Steering the entropy at 298 K of BN (zinc blende) with the share of N replaced by As

The goal is to find the share of N replaced by As at which the entropy at 298 K of BN (zinc blende) comes to 15.77 J/(K·mol of atoms), give or take 0.60 J/(K·mol of atoms). The tool for this is LDA, run in VASP 6.6.1. The calculations could be run only at 0, 25, 50, 75 and 100 %.

We start at 75 %. The result is 13.10 J/(K·mol of atoms). The value is too low. One run cannot tell us the direction, so we try 25 % next. The result is 7.24 J/(K·mol of atoms).

A straight line through the last two runs reaches the target at about 98 %. The nearest available setting is 100 %, which gives 15.50 J/(K·mol of atoms). This meets the target closely enough, and the search ends.